A crystal of the required formation energy among crystals that contain hafnium

The exercise asked which of 12 crystals that contain hafnium had a formation energy of −0.525 eV/atom, within 0.100 eV/atom. The formation energy was calculated with SevenNet-0 in SevenNet 0.13.0, one candidate at a time.

The table below lists the mean nearest-neighbour distance of each candidate, taken from earlier calculations.

```
candidate	structure	mean nearest-neighbour distance (Å)
HfRuSe4	P4/mmm	2.700
Hf3Si2	P4/mbm	2.632
Hf3TiO8	P-4m2	2.031
HfTa2NbMo4	P4/mmm	2.812
ZrHf2SiO8	Pmmm	1.978
Hf2CN4	P-3m1	1.719
Zr2HfN3	P2/m	2.274
Hf2Ti2NbN5	Imm2	2.186
Hf2Nb2SiN5	Immm	2.123
HfGeO4	P-6m2	1.792
ZrHfPb2O6	Fm-3m	2.255
Zr2HfTiS8	P-4m2	2.566
```

The choice was guided by earlier results for crystals that contain hafnium: among them, a larger mean nearest-neighbour distance mostly came with a higher formation energy. The search started with Hf3TiO8. Its formation energy was −3.361 eV/atom. The last value fell short of the target, so HfTa2NbMo4, with its larger mean nearest-neighbour distance of 2.812 Å, was calculated next, giving −0.256 eV/atom. The linear estimate from the last two runs was a mean nearest-neighbour distance of about 2.744 Å. Among the crystals left, HfRuSe4, at 2.700 Å, was nearest, and its calculation gave −0.540 eV/atom. With the value inside the tolerance around the target of −0.525 eV/atom, this crystal was the answer, found after three runs.